Search over the biaxial strain in the (110) plane for Na2Ti2Sb2O (I4/mmm), target volume per atom 21.389 Å³, tolerance 0.050 Å³. Method PBE, program VASP 6.6.1. The calculations can be done at 0, +1.2, +2.4 and +3.6 % and at no other settings.

The first calculation, at +1.2 %, yields 21.022 Å³. So far the value is too low. The next run uses +3.6 %, chosen because stretching a crystal usually gives it more volume. It gives 21.650 Å³. The last two runs, joined by a straight line, put the target near +2.6 %. At +2.4 %, the nearest setting, the result is 21.359 Å³. That meets the target 21.389 Å³ within tolerance. Search stopped after three runs.